The question was at which thickness of a film with (110) faces the mean nearest-neighbour distance of AlSb (zinc blende) reaches 2.6885 Å, within 0.0010 Å. I answered it with PBE calculations in CP2K 2026.2. Keep in mind that the calculations can only be done at 4.4, 8.8, 13.2 and 17.6 Å.

The run at 17.6 Å came first, with 2.6915 Å. After the first result came back too high at an end of the range, the search could only go one way. 13.2 Å was next in line and returned 2.6891 Å. This lands close enough to the target of 2.6885 Å, and the search ended after two runs.